The task is to pick, from 11 crystals that contain carbon, a crystal with a band gap of 1.553 eV within 0.100 eV. We calculate the band gap with r2SCAN+D3(BJ) in GPAW 26.7.0, one candidate at a time. Earlier calculations give the mean nearest-neighbour distance for every candidate, as listed in the following table.

```
candidate             mean nearest-neighbour distance (Å)
Hf2CS2 (I4/mmm)                                     2.372
SiAs2C (Pmn2_1)                                     1.975
Li4AlGa3C4 (P-43m)                                  2.126
CaC2 (I4/mmm)                                       1.689
GeSiC2 (P-6m2)                                      1.822
Ti2CS2 (I4/mmm)                                     2.230
LiGaC (half-Heusler)                                2.146
Zr2CS2 (I4/mmm)                                     2.395
SnH9C3I (P2_1/m)                                    1.285
PbH9C3I (P2_1/m)                                    1.308
SrC2 (I4/mmm)                                       1.758
```

Since earlier results for crystals that contain carbon show that a larger mean nearest-neighbour distance mostly goes with a smaller band gap, this trend serves as a guide in the search. For Hf2CS2, the first candidate, the result is 0.000 eV. The value lies below the target, so the next candidate should have a smaller mean nearest-neighbour distance. We choose SiAs2C (1.975 Å) and obtain 0.000 eV. The result is too low. Following the rule of thumb, we pick CaC2, which has a smaller mean nearest-neighbour distance of 1.689 Å, and obtain 1.586 eV. This crystal is the one we were looking for, found after three runs.